Which of 14 sheets that contain indium has a band gap of 0.5 eV, within 0.1 eV? The band gap is calculated for one candidate at a time with PBEsol in GPAW.

Earlier calculations provide these values of the mean nearest-neighbour distance:

```
candidate       mean nearest-neighbour distance (Å)
Ga3In3Se4S2                                    2.47
Al5InTe3Se3                                    2.53
Ga2InTe3                                       2.60
In4TeSeS2                                      2.60
InC12                                          1.58
Al4GaInSe6                                     2.45
In2Bi2Te5Se                                    2.92
In6Te2Se3S                                     2.63
AlInS2                                         2.42
Ga2In4Se3S3                                    2.48
InSb3Se6                                       2.76
GaIn2Sb3S9                                     2.57
GaIn2Bi3Te3Se6                                 2.81
Ga5InSe4S2                                     2.43
```

Earlier results for sheets that contain indium show that a larger mean nearest-neighbour distance mostly goes with a smaller band gap. This guides the choice of candidates.

Starting with Al5InTe3Se3 gives 1.8 eV.

This is too high. A crystal with a larger mean nearest-neighbour distance is next: In2Bi2Te5Se, with 2.92 Å. It gives 0.5 eV.

This crystal is the match. The search took two runs.